Which pressure brings the mean nearest-neighbour distance of Li4CuAsF3 (P6/mmm) to 1.9552 Å? We accept anything within 0.0020 Å. To find out, we run PBEsol in VASP. There are runs at 0, 1.5, 3 and 4.5 GPa. Those are the only settings we can use.

At 0 GPa, the first run gives 1.9873 Å. Right now we are too high. From physics, pressure usually brings the atoms closer together. So the next run should use 3 GPa. That run gives 1.9651 Å. A linear estimate from the last two points puts the target near 4.3 GPa. We run at 4.5 GPa, the closest available setting. That gives 1.9565 Å. This is close enough to 1.9552 Å. We are done, after three runs.